## Band gap of BaSrZr2O6 (P4/mmm) as a function of pressure

The target is a band gap of 3.248 eV ± 0.005 eV for BaSrZr2O6 (P4/mmm). The required pressure is found from PBE runs in VASP. The accessible settings are restricted to 0, 2, 4, 6 and 8 GPa.

At 6 GPa, the result is 3.283 eV. A second point is needed, as the value is too high and its trend unknown. At 8 GPa, it is 3.305 eV. A straight line through the last two runs reaches the target at about 2.8 GPa. The nearest available setting, 2 GPa, gives 3.233 eV. The last two results, joined by a straight line, meet the target near 3.3 GPa. At 4 GPa, the closest available setting, the value is 3.259 eV. Between the adjacent settings 2 GPa and 4 GPa, the result crosses the target of 3.248 eV without either falling within tolerance. 4 GPa is closest, with 3.259 eV. Linear interpolation gives about 3.2 GPa.